Which biaxial strain in the (0001) plane gives Cd3SeS2 (P3m1) the band gap we want?

Here the task is to tune the biaxial strain in the (0001) plane until the band gap of Cd3SeS2 (P3m1) is 1.084 eV, within 0.004 eV. The runs are done with r2SCAN+rVV10 in VASP. Before these calculations, all structures were relaxed with PBE. The settings you can choose from are -1.5, -0.75, 0, +0.75 and +1.5 %, and nothing in between can be run.

The first run, at 0 %, gives 1.051 eV. We are below the target. To find out which direction helps, we run at +0.75 % as well, which gives 1.069 eV. The linear estimate from the last two runs is about +1.38 %. Of the available settings, +1.5 % is nearest. It gives 1.083 eV. That meets the target of 1.084 eV within the tolerance, and the search ends.